# Finding the biaxial strain in the (001) plane at which AlGa3O6 (Cm) reaches a chosen mean nearest-neighbour distance

At what biaxial strain in the (001) plane does the mean nearest-neighbour distance of AlGa3O6 (Cm) come to 1.845 Å, within 0.001 Å? Calculations with PBEsol in VASP will settle this. It is worth stating the constraint explicitly: the only settings available for runs are -3, -1.5, 0, +1.5 and +3 %.

The first run, at 0 %, gives 1.857 Å. The value so far is too high. Since stretching a crystal usually moves its atoms apart, the next setting should lie on the side this indicates, and so we take -3 %, which gives 1.843 Å. With the target between the values at -3 % and 0 %, we choose -1.5 %, which sits between them, and get 1.849 Å. No available setting meets the tolerance. The target of 1.845 Å lies between the results for the neighbouring settings -3 % and -1.5 %, yet both miss it by too much. The nearest is -3 %, with 1.843 Å, and linear interpolation places the target at roughly -2.5 %.